Using PBEsol in VASP 6.6.1, I searched for the biaxial strain in the (11-20) plane at which the strain normal to the plane of TaNbCN (P3m1) equals -1.694 %, within a tolerance of 0.400 %. The calculations can only be carried out at -2.4, -1.2, +1.2 and +2.4 %, so the answer is limited to these settings.

The starting point was +2.4 %, where the result was -2.952 %. It is known that a crystal that is stretched in a plane usually gets thinner across it. As the value was too low, the next run used -1.2 %, and the result was 2.025 %.

The last two runs, joined by a straight line, suggest about +1.5 %. At +1.2 %, the nearest setting available, the result was -1.555 %. As this is within the tolerance, no further runs were needed. The search took three runs in total.

All runs referred to so far appear in the table below, in the sequence in which they were performed.

```
strain (%)  normal strain (%)
2.4                    -2.952
-1.2                    2.025
1.2                    -1.555
```